The aim is to find the biaxial strain in the (001) plane at which BeGa2O4 (P2_1/m) has a minimum direct gap of 4.432 eV, to within 0.020 eV. Each trial setting is calculated with HSE06@PBE using GPAW. The structures were not relaxed with the method used for these calculations. They come from an earlier relaxation with PBE. Runs are available at 0, +1.2, +2.4 and +3.6 % and at no other settings.

Starting at 0 %, we get a result of 4.549 eV. With the first run at a limit of the range and its value too high, the remaining choices all lie on one side. The run at +2.4 % yields 4.305 eV. At +1.2 %, the available setting closest to the linear estimate of +1.2 % from the last two runs, the result is 4.433 eV. This is within the tolerance, so the search is complete.

Each of the runs above appears in the table below, in the order it was made.

```
strain (%)  minimum direct gap (eV)
0                             4.549
2.4                           4.305
1.2                           4.433
```